The search looks for the strain along [11-20] under uniaxial stress that brings the transverse strain of Mo2TeSe3 (P3m1) to 0.37 % within 0.04 %, using SevenNet-0+D3(BJ) calculations in SevenNet. Runs are possible only at -1, -0.5, +0.5 and +1 %.

Run 1 at -0.5 %: 0.19 %. It is known that a crystal that is stretched in one direction usually shrinks across it. As the value so far is too low, -1 % is chosen next and yields 0.37 %. The tolerance is met, which completes the search after two runs.